Finding the biaxial strain in the (001) plane that gives Ta2AsP (Imm2) the density I want

The aim is to locate the biaxial strain in the (001) plane for which the density of Ta2AsP (Imm2) comes to 11.96 g/cm³ within 0.02 g/cm³, using PET-OMat-S in UPET 0.3.1. Only -3, -2, -1 and 0 % are available as settings for the runs.

A first calculation at 0 % comes out at 11.60 g/cm³.

The value so far is too low, and since stretching a crystal usually lowers its density, the next setting to try is −2 %, which gives 11.84 g/cm³.

A linear estimate from the last two results points to roughly −3.0 %. Running at −3 %, the nearest setting to that, gives 11.95 g/cm³.

The result is within the tolerance, which ends the search after three runs.